Finding the biaxial strain in the (0001) plane that gives CuPt (R-3m) a chosen density

This section looks for the biaxial strain in the (0001) plane that gives CuPt (R-3m) a density of 15.856 g/cm³, allowing a tolerance of 0.030 g/cm³. The calculations were carried out with PBEsol in the unnamed code. It should be said that runs could only be carried out at 0, +1, +2 and +3 %, and no intermediate settings were considered.

I started at 0 %, which gives 16.020 g/cm³. It is known that stretching a crystal usually lowers its density. As the result up to this point was too high, this pointed towards +2 %, which gave 15.658 g/cm³. The last two runs, joined by a straight line, point to about +0.9 %. At +1 %, the closest setting to that, the value is 15.837 g/cm³. This lies close enough to the target of 15.856 g/cm³, and the search was therefore stopped after three runs.